### Matching a required ionisation energy among single layers

Which of 10 single layers has an ionisation energy of 5.429 eV, within 0.040 eV? The ionisation energy is calculated with r2SCAN+rVV10 in the unnamed plane-wave code for one candidate at a time. All structures used here had first been relaxed with PBE+D3(BJ). From earlier calculations, the band gaps of the candidates are as follows.

| candidate | band gap (eV) |
|---|---|
| BiSbTe2Se | 1.12 |
| HfPt2S6 | 1.50 |
| Ga3SeS2 | 2.67 |
| MnBi2Te4 | 1.02 |
| VBrO | 0.21 |
| Ga3Te2Se | 1.88 |
| TaNbWS6 | 0.20 |
| InSe | 2.04 |
| As2O3 | 4.67 |
| NiPS3 | 0.81 |

The choice of candidates rests on earlier results for single layers: in these, a larger band gap usually comes with a higher ionisation energy.

As2O3 is taken first, with a result of 6.379 eV. This is too high, so a crystal with a smaller band gap comes next: InSe, with a band gap of 2.04 eV. It gives 6.313 eV. To bring the value down, a crystal with a smaller band gap is needed. VBrO, with 0.21 eV, gives 5.431 eV. It is thus the crystal that was looked for.